The aim is to find, among 11 crystals of space group P4/m, one with a volume per atom of 32.51 Å³ to within 0.60 Å³. Each candidate was calculated in turn with SevenNet-0 in SevenNet.

The mean atomic mass is already known for each candidate:

```
candidate    mean atomic mass (u)
Al5Co4Ni                     42.9
La4InSnPb4                  161.8
LaCeB4C4                     37.0
Al5Ni4Cu                     43.3
In5Ni4Cu                     87.2
Sr2HfSnO6                    56.8
La4InGe4Sn                  108.0
Sr2HfTiO6                    49.8
Sr4Zr3HfO12                  49.7
VCrNi8                       57.2
Sr4ZrHf3O12                  58.5
```

For crystals of space group P4/m, earlier results show that a higher mean atomic mass mostly goes with a larger volume per atom. The choice of candidate follows this. The search starts with Al5Ni4Cu, giving 12.30 Å³. That is too low, so next is a crystal with a higher mean atomic mass: La4InSnPb4, at 161.8 u. It gives 32.14 Å³. So this is the one, and the search is complete after two runs.